Our task concerns LiAlSi (P4/nmm). We look for the share of Al replaced by Cd at which its lattice parameter c is 6.7289 Å, within 0.0060 Å. The calculations use PET-OMat-S and run in UPET 0.3.1. Only the following settings can be chosen for a run: 0, 6.25, 12.5 and 25 %.

We begin at 12.5 %. The first run gives 6.6693 Å.

The target is higher than this. With only one run, the direction is unknown. So we also calculate at 25 %, which yields 6.7280 Å.

The result is close enough to the target of 6.7289 Å. We can stop the search now.